For Ta2O5 (Pbam), the goal is a formation energy of −2.777 eV/atom, with a tolerance of 0.020 eV/atom. The setting to vary is the share of Ta replaced by Nb, and each run is a MACE-MPA-0 calculation in MACE 0.3.16. The available runs cover 0, 25, 50, 75 and 100 % and nothing in between.

The first run, at 75 %, gives −2.732 eV/atom. That is too high, and a single run does not show which way to go, so a second run follows at 100 %. It gives −2.655 eV/atom. Drawing a straight line through the last two points puts the target near 60 %. The closest setting we can use is 50 %, and it yields −2.809 eV/atom. Between 50 % and 75 %, neighbours among the available settings, the results bracket the target of −2.777 eV/atom without either landing inside the tolerance. 50 % comes closest, at −2.809 eV/atom. Linear interpolation places the target at about 60 %.